**Finding the pressure that gives Ba2ZrTiO6 (Pmm2) a chosen change in volume per atom**

Runs with r2SCAN+D3(BJ)-ATM in the unnamed code are used to find the pressure that brings the change in volume per atom of Ba2ZrTiO6 (Pmm2) to -6.37 %, within 0.20 %. The choice is limited to 3, 6, 9 and 12 GPa, since runs are possible only there.

A first run at 6 GPa yields -3.56 %. The result lies above the target, and one run cannot tell which way to move. Trying 12 GPa gives -6.49 %. That is close enough to -6.37 %. The search needed two runs in all.